Calculations with PBEsol in GPAW are used to find the share of Se replaced by Te at which the mean nearest-neighbour distance of WMoSe4 (single layer) comes to 2.578 Å, within 0.009 Å. The choice of setting is confined to 0, 25, 50, 75 and 100 %, as runs cannot be performed anywhere else.

A first run was made at 0 %, giving 2.518 Å. The first run used an extreme setting and gave too low a value. The search can therefore proceed in one direction only, and 50 % is selected next. The result is 2.580 Å. The value is accepted, since it falls within the tolerance of the target. The search ends after two runs.